# The density of states near the Fermi level across crystals that contain platinum and the search for a target value

Goal: a density of states near the Fermi level of 0.985 states/eV per atom, within 0.030 states/eV per atom, among 10 crystals that contain platinum. Method: PBE in VASP, applied to one candidate after another.

For each candidate, earlier calculations provide the volume per atom. These values are collected below.

| candidate | volume per atom (Å³) |
|---|---|
| CuPt2Mo2 (I4mm) | 14.791 |
| HgPt5P (P4/mmm) | 16.302 |
| LuPtBi (half-Heusler) | 24.699 |
| Al3AgPtRh (P4mm) | 14.940 |
| Mn3NiPdPt (Pmm2) | 14.308 |
| Pt2RhTe6 (C2/m) | 25.507 |
| CoCu2Pt (P2/m) | 12.854 |
| FeCo2Ni4Pt (P4mm) | 11.667 |
| CuPt (CsCl type) | 13.809 |
| ZnCdPt2 (P4/mmm) | 16.074 |

Earlier results for crystals that contain platinum show a trend. Those with a larger volume per atom mostly have a lower density of states near the Fermi level. We use this to guide the choice.

Starting with Pt2RhTe6, we obtain 0.249 states/eV per atom.

The last result is too low. So the next candidate has a smaller volume per atom: Al3AgPtRh, at 14.940 Å³. It gives 0.369 states/eV per atom.

The result is too low. FeCo2Ni4Pt has a smaller volume per atom, namely 11.667 Å³. It comes out at 0.981 states/eV per atom.

This is the crystal we wanted. No further candidates are needed.